Calculations with GFN1-xTB in tblite seek the biaxial strain in the (001) plane at which the density of Si3Ge2Sn (Imm2) equals 3.887 g/cm³, within 0.008 g/cm³. Runs can be made at -2.4, -1.2, 0, +1.2 and +2.4 % only.

At 0 %, the first result is 3.968 g/cm³. The result so far was too high. Since stretching a crystal usually lowers its density, the next run used +1.2 %. It gave 3.928 g/cm³. The last two runs define a straight line. It meets the target at about +2.4 %. The next run is at +2.4 %, the nearest setting. The result is 3.889 g/cm³. This is within the tolerance, and the search ended.